We want the shear strain between [100] and [001] at which Al2AsP (P-4m2) has a mean nearest-neighbour distance of 2.4032 Å. A deviation of up to 0.0010 Å is acceptable. The calculations use PET-MAD-S 1.6 in UPET. Only the settings 0, +1.8, +3.6 and +5.4 % are open to us.

First run: at +5.4 %, the result is 2.3846 Å. The first run used an extreme setting. Its value is too low. Only settings on one side remain. The next run uses +1.8 %. It gives 2.3970 Å. Draw a straight line through the last two results. It meets the target near 0.0 %. We run the nearest setting, 0 %, and get 2.4037 Å. The target was 2.4032 Å. This result lies within the tolerance, so we stop after three runs.